Runs with r2SCAN in VASP were made to find the pressure at which MgZn4O5 (I-4m2) had a volume per atom of 11.461 Å³, within 0.030 Å³. The workflow allowed runs at 0, 2.5, 5 and 7.5 GPa and at no other settings.

The first run, at 7.5 GPa, gave 11.312 Å³. Because pressure lowers the volume per atom, a result that was too low indicated which side to search next. The workflow ran 2.5 GPa and obtained 11.654 Å³. A straight line through the last two runs reached the target at about 5.3 GPa. The nearest setting available was 5 GPa, which gave 11.476 Å³. This value was accepted as within the tolerance, which ended the search.